Among 9 crystals of space group P-6m2, we seek one whose maximum zone-centre phonon frequency without LO shift is 207.52 cm⁻¹, to within 30.00 cm⁻¹. Each candidate is calculated in turn with r2SCAN+rVV10, using VASP.

Earlier work has established the mean nearest-neighbour distance of all candidates. The values are as follows.

| candidate | mean nearest-neighbour distance (Å) |
|---|---|
| BP | 1.85 |
| BAs | 1.94 |
| BSb | 2.15 |
| InSe | 2.65 |
| GaInTeSe | 2.64 |
| InTe | 2.82 |
| GaN | 1.85 |
| Ga2TeS | 2.46 |
| BN | 1.44 |

For crystals of space group P-6m2, earlier results indicate that the maximum zone-centre phonon frequency without LO shift is mostly lower where the mean nearest-neighbour distance is larger. The choice of candidate is guided accordingly.

For GaN, the first candidate, the maximum zone-centre phonon frequency without LO shift is found to be 737.16 cm⁻¹. As the result is too high, we proceed to Ga2TeS, whose mean nearest-neighbour distance of 2.46 Å is larger. The calculation gives 318.57 cm⁻¹. From a linear estimate based on the last two results, the target should lie at a mean nearest-neighbour distance of about 2.62 Å. The nearest candidate left is GaInTeSe (2.64 Å), which gives 281.91 cm⁻¹. The value lies above the target, which points to a crystal with a larger mean nearest-neighbour distance. For InSe, with 2.65 Å, the result is 228.54 cm⁻¹. The result matches the target of 207.52 cm⁻¹ within the tolerance, so this is the crystal we were looking for.